Finding a crystal with a target band gap among crystals that contain lead

We search among 11 crystals that contain lead for a crystal with a band gap of 3.56 eV, within 0.10 eV. We calculate the band gap for one candidate at a time with HSE06 in the unnamed plane-wave code. We list the known mean atomic mass of the candidates below.

| candidate | mean atomic mass (u) |
|---|---|
| PbTiO3 (R3m) | 61 |
| PdPb (NiAs type) | 157 |
| RePbF6 (R-3m) | 63 |
| HgPbS2 (P-4m2) | 118 |
| Ti2Pb2O5 (P4/mmm) | 66 |
| PbO (rock salt) | 112 |
| Cd5PbS6 (C2/m) | 80 |
| MgSn2Pb2Se5 (Imm2) | 107 |
| Sn2Pb3Se5 (R-3m) | 125 |
| Pb2TeSe (P4/mmm) | 155 |
| CdPbSe2 (P4/mmm) | 119 |

The choice of candidates follows a trend seen in earlier results for crystals that contain lead. In these, a higher mean atomic mass usually comes with a smaller band gap.

The first candidate is PbO, whose band gap comes out at 0.17 eV. The result lies below the target, which points to PbTiO3 with its lower mean atomic mass of 61 u. It yields 3.55 eV. The value matches the target of 3.56 eV within the tolerance, so this crystal ends the search after two runs.